At what biaxial strain in the (001) plane does the mean nearest-neighbour distance of ZnCd2S3 (C2) reach 2.398 Å, within 0.001 Å? Calculations with PBEsol in GPAW are used to answer this. Calculations are available only at -1, 0, +1 and +2 %.

We start at 0 %, which gives 2.391 Å. So far the value is too low. The next setting, +1 %, is chosen on the side indicated by the fact that stretching a crystal usually moves its atoms apart, and it gives 2.398 Å. The result lies within the tolerance, so the search stops here.